## Setting the mean nearest-neighbour distance of Ba2SrTi3O9 (Amm2) by adjusting the biaxial strain in the (010) plane

At which biaxial strain in the (010) plane does the mean nearest-neighbour distance of Ba2SrTi3O9 (Amm2) reach 2.0530 Å, within 0.0010 Å? Calculations with MACE-MPA-0 in MACE 0.3.16 answer this. We are restricted to runs at -4.5, -3, -1.5 and 0 %.

We start at 0 %. The result is 2.0629 Å.

It is known that stretching a crystal usually moves its atoms apart. Since the value so far is too high, this points the search toward -3 %, and that setting gives 2.0503 Å.

Since the target falls between the values found at -3 % and 0 %, we try -1.5 %, which lies between them, and obtain 2.0575 Å.

The settings -3 % and -1.5 % are neighbours, and the target of 2.0530 Å lies between their results, but neither result is within the tolerance. The closer of the two is -3 %, with 2.0503 Å. A straight line between the two results reaches the target at about -2.4 %.